**Search over strain along [010] under uniaxial stress for a set transverse strain in GaInO3 (Cm)**

Calculations with PET-MAD-S 1.6, run in UPET 0.3.1, are used to find the strain along [010] under uniaxial stress at which GaInO3 (Cm) has a transverse strain of 0.29 % to within 0.05 %. No settings other than -2, -1, +1 and +2 % are available for calculation.

First run: 0.53 % at -2 %. Current value: too high. As a crystal that is stretched in one direction usually shrinks across it, the search turns to +1 %, which returns -0.25 %. By a linear estimate the target lies at about -1.1 %. The nearest setting is -1 %, and it returns 0.26 %. That meets the target of 0.29 % within the tolerance, and the search stops after three runs.